Which strain along [001] under uniaxial stress gives TiGa5Co (P4/mmm) a density of 7.099 g/cm³ within 0.005 g/cm³? Calculations with rev-vdW-DF2 in CP2K answer this. No settings other than -2, -1, 0, +1 and +2 % can be run.

At +2 %, the first calculation yields 6.999 g/cm³. The value so far is too low. Since stretching a crystal usually lowers its density, the next run uses 0 %, which gives 7.050 g/cm³.

A straight line through the last two results puts the target near −1.9 %. We run the nearest available setting, −2 %, and get 7.098 g/cm³. The tolerance is met, and the search concludes.